Using SIESTA and vdW-DF-cx, the volume per atom of 11 crystals that contain hafnium is calculated candidate by candidate until one reaches 10.14 Å³ within 0.10 Å³.

The mean atomic mass of each candidate is already known and listed below.

```
candidate,mean atomic mass (u)
ZrHfTi2N2 (P2_1),66
Hf5TiN6 (P2/m),85
HfSiC2 (P-4m2),58
HfTaMoC3 (C2/m),82
HfGeSn2O8 (Immm),51
Hf3Se2S4 (P3m1),91
HfTi2CN2 (I4/mmm),52
Zr2HfAl2N5 (R-3m),48
HfTaC2 (R-3m),96
HfBe5 (P6/mmm),37
HfWGeSnO8 (Imm2),57
```

Since earlier results for crystals that contain hafnium show that a higher mean atomic mass mostly comes with a larger volume per atom, the mean atomic mass serves as a guide. We begin with HfSiC2 and obtain 13.13 Å³. To bring the value down, HfBe5 is calculated (mean atomic mass 37 u, lower): 10.19 Å³. With this crystal the search ends after two runs.